The 12 crystals of space group P2/m are searched for a density of 3.51 g/cm³, within 0.20 g/cm³, by calculating one candidate at a time with SevenNet-0+D3(BJ) in SevenNet. The mean atomic mass of each candidate is already known:

```json
[
  {"candidate": "Nb2O5", "mean atomic mass (u)": 38.0},
  {"candidate": "Li6LaYSb4", "mean atomic mass (u)": 63.0},
  {"candidate": "Li6LaYP4", "mean atomic mass (u)": 32.8},
  {"candidate": "TaSbF8", "mean atomic mass (u)": 45.5},
  {"candidate": "Mg2Br3Cl", "mean atomic mass (u)": 54.0},
  {"candidate": "Li6LaYBi4", "mean atomic mass (u)": 92.1},
  {"candidate": "BiSbTe3", "mean atomic mass (u)": 142.7},
  {"candidate": "BiSbSe3", "mean atomic mass (u)": 113.5},
  {"candidate": "BaSrTl4O4", "mean atomic mass (u)": 110.6},
  {"candidate": "Li6LaYAs4", "mean atomic mass (u)": 47.4},
  {"candidate": "ZrSnS4", "mean atomic mass (u)": 56.4},
  {"candidate": "Ga4TeSe3", "mean atomic mass (u)": 80.4}
]
```

For crystals of space group P2/m, earlier results link a higher mean atomic mass mostly to a higher density. The search uses this to choose candidates.

For TaSbF8, the first candidate, the density is 5.09 g/cm³.

To bring the value down, Li6LaYP4 with a lower mean atomic mass (32.8 u) is calculated next: 3.38 g/cm³.

The result is within the tolerance, and this crystal is the one sought.